The pressure is varied until the density of Fe13Sn3 (Pm-3m) equals 9.22 g/cm³ to within 0.02 g/cm³. Each run is a calculation with PBEsol in VASP. Calculations are available only at the following settings: 0, 2.5, 5 and 10 GPa.

The first run, at 0 GPa, gives 8.96 g/cm³.

At this stage the result is too low. It is known that pressure raises the density. The search therefore moves to 2.5 GPa, where the calculated value is 9.09 g/cm³.

The straight line through the two latest results crosses the target at about 5.0 GPa. Accordingly, the next run is made at 5 GPa, the closest available setting. It gives 9.21 g/cm³.

This result is within the tolerance, and the search ends after three runs.